We look for the biaxial strain in the (001) plane that brings the volume per atom of CoNiPt2 (Pmmm) to 12.44 Å³, allowing a deviation of 0.02 Å³. Each run uses EAM in LAMMPS 22 Jul 2025. Runs are possible at -4.5, -3, -1.5 and 0 % and at no other setting.

The search begins with a run at 0 %, which gives 12.75 Å³. The value so far is too high. Since stretching a crystal usually gives it more volume, the next setting to try is -1.5 %, which gives 12.59 Å³. A straight line through the last two runs reaches the target at about -2.9 %. The nearest available setting is -3 %, which gives 12.45 Å³. The search is therefore complete after three runs, with the result within the tolerance.